### Pressure as a control on the change in volume per atom of Ni2AsP (C2/m)

We ask at which pressure the change in volume per atom of Ni2AsP (C2/m) reaches -2.9 %, within 0.2 %, and answer this with PBEsol calculations in VASP 6.6.1. No settings other than 2, 4, 6 and 8 GPa were considered in the runs.

The first run, at 8 GPa, gives -4.3 %.

A value that is too low at the very end of the range leaves only one direction open. The search accordingly moves to 4 GPa, where the result is -2.3 %.

The last two runs, joined by a straight line, point to roughly 5.2 GPa. At 6 GPa, the closest setting available, the value is -3.3 %.

The search ends without a suitable setting. The target, -2.9 %, falls between the results for 4 GPa and 6 GPa, two adjacent settings, and neither lies within the tolerance. The nearer result is that of 6 GPa, at -3.3 %. Interpolating linearly between them suggests the target would be reached near 5.2 GPa.

Taken together, the runs described above are shown in the table that follows, in the order they were completed.

| pressure (GPa) | change in volume (%) |
|---|---|
| 8 | -4.3 |
| 4 | -2.3 |
| 6 | -3.3 |